Picking a crystal with a set volume per atom from crystals of space group Pmmm

The aim is to find, among 11 crystals of space group Pmmm, a crystal with a volume per atom of 12.617 Å³ within 1.000 Å³. Candidates are calculated one after another with PBE in the unnamed plane-wave code.

The table below lists the mean atomic mass of each candidate, which is already known.

```
candidate,mean atomic mass (u)
CaS3,34.1
GaP,50.3
ScAl5N6,22.0
SiBF,19.3
CdSe,95.7
In,114.8
HfF5,45.6
Rb,85.5
HfSi2B4,39.7
Zr2Pd2Se,94.9
Te,127.6
```

The choice here is guided by earlier results for crystals of space group Pmmm: a higher mean atomic mass mostly comes with a larger volume per atom.

1. We start with Zr2Pd2Se, which gives 29.718 Å³.
2. Since the value is too high, we turn to Rb, with a lower mean atomic mass of 85.5 u. The result is 97.771 Å³.
3. Contrary to the rule of thumb, Rb took the value further from the target. The mean atomic mass is clearly not all that counts, and the search continues. Since the value is too high, we turn to SiBF, with a lower mean atomic mass of 19.3 u. The result is 12.317 Å³.

This crystal meets the target within the tolerance, which ends the search after three runs.